The task: find one of 13 point defects in crystals that contain magnesium whose defect formation energy is 4.0 eV, within 0.2 eV. We calculate candidates one by one with PBEsol in Quantum ESPRESSO.

For each candidate, earlier calculations provide the outward shift of the neighbours. We list these values below.

```
candidate,crystal structure,defect,mean outward shift of neighbours (Å)
MgRh2O4,spinel,"Mg vacancy, cell of 27 atoms",0.2
MgAg,R-3m,"Ag vacancy, cell of 31 atoms",0.0
RbMgF3,P6_3/mmc,"F vacancy (site 2 of 2), cell of 29 atoms",0.1
MgZn2O3,P3m1,"O vacancy (site 5 of 6), cell of 35 atoms",-0.2
MgAlGaO4,Imma,"O vacancy (next to 2 Al, 1 Ga and 1 Mg), cell of 27 atoms",-0.1
MgGeO3,C2/m,"O vacancy (next to 1 Ge and 2 Mg), cell of 29 atoms",0.0
Mg2Ti3O8,P6_3mc,"Mg vacancy (6-fold site), cell of 25 atoms",0.1
MgCdHgTe3,Imm2,"Te vacancy (next to 2 Cd and 2 Mg), cell of 29 atoms",-0.2
KMgH3,cubic perovskite,"Mg vacancy, cell of 39 atoms",0.1
MgMnTe2,P3m1,"Te vacancy (site 6 of 6), cell of 35 atoms",-0.5
LiMgBi,half-Heusler,"Bi vacancy, cell of 23 atoms",-0.1
Mg2SiGeN4,P2_1,"Mg vacancy (site 1 of 2), cell of 31 atoms",0.2
MgCdAg2,Heusler,"Mg-on-Cd antisite, cell of 32 atoms",0.0
```

Earlier results for point defects in crystals that contain magnesium show that those with a larger outward shift of the neighbours mostly have a higher defect formation energy. We use this to guide the choice.

The search begins with the Mg vacancy in Mg2Ti3O8, at a defect formation energy of 9.5 eV. Above the target. Next comes the O vacancy in MgZn2O3, with a smaller outward shift of the neighbours of -0.2 Å. It gives 3.8 eV. This is within the tolerance of the target, and the search stops after two runs.